This search looked among 10 crystals that contain oxygen for one with a volume per atom of 9.03 Å³, within 0.30 Å³, calculating one candidate after another with LDA in Quantum ESPRESSO.

The table below lists the known mean atomic mass of each candidate.

```
candidate           mean atomic mass (u)
CaZrSeO2 (P4/mmm)                     48
ScGa2InO6 (P-6m2)                     40
Mg4CdO5 (Immm)                        29
AlGa3O6 (R3)                          33
Sr2ZrHfS2O4 (I4/m)                    57
TiMnPb2O6 (P4/mmm)                    61
TiRu3O8 (C2/m)                        40
OsO2 (rutile)                         74
AlGaO3 (R3m)                          29
RbNbO3 (Amm2)                         45
```

The candidates were ordered using earlier results for crystals that contain oxygen: in those, a higher mean atomic mass mostly meant a larger volume per atom.

1. First, TiRu3O8 was calculated: 10.14 Å³.
2. Being too high, the result pointed to a lower mean atomic mass. AlGa3O6 (33 u) was calculated next and gave 9.18 Å³.

This was the crystal that was sought, and the search stopped after two runs.